Tuning the lattice parameter a of GeBi2Te2S2 (Imm2) through the pressure

For GeBi2Te2S2 (Imm2), the pressure is to be found at which the lattice parameter a comes to 5.64 Å, with a tolerance of 0.01 Å. The runs are done with PET-MAD-S 1.6 in UPET 0.3.1. Runs can be performed at the following settings only: 0, 2, 4 and 6 GPa.

The search is started at 0 GPa, where 5.69 Å results. It is known that pressure usually shortens the lattice parameters. With the current value too high, the search was therefore moved to 4 GPa, which gave 5.59 Å. The last two runs are joined by a straight line, which meets the target at about 2.0 GPa. The nearest setting, 2 GPa, gives 5.64 Å. The result lies close enough to the target, and no further runs are needed. In total, three runs were made.